**Finding a target change in volume per atom for LiBS2 (R3m) by varying the pressure**

Here we search for the pressure that gives LiBS2 (R3m) a change in volume per atom of -10.060 %, with a tolerance of 0.400 %, by running PBE calculations in VASP 6.6.1. Runs are available at 2, 4, 6 and 8 GPa and at no other settings.

Starting at 2 GPa, the calculation returns -3.187 %. The value from the first run, made at the end of the range, is too high. The remaining settings all lie on one side, so 4 GPa comes next. It yields -5.859 %. Drawing a straight line through the last two results, we expect the target near 7.1 GPa. We run at 8 GPa, the closest setting we can use, and get -10.226 %. This lies within the tolerance, so we are done.